PBE+D3(BJ) calculations in ABINIT are used to find the pressure at which CdPbSeS (P-6m2) has a lattice parameter a of 4.75 Å, to within 0.01 Å. Calculations can be done at 0, 1.5, 3 and 6 GPa only.

Run 1 at 6 GPa yields 4.58 Å. So far the result is too low. Because pressure usually shortens the lattice parameters, the search moves to 3 GPa. The result there is 4.66 Å. Drawing a straight line through the last two results gives about -0.4 GPa. 0 GPa is the nearest setting and yields 4.76 Å. This is within the tolerance, so the search ends.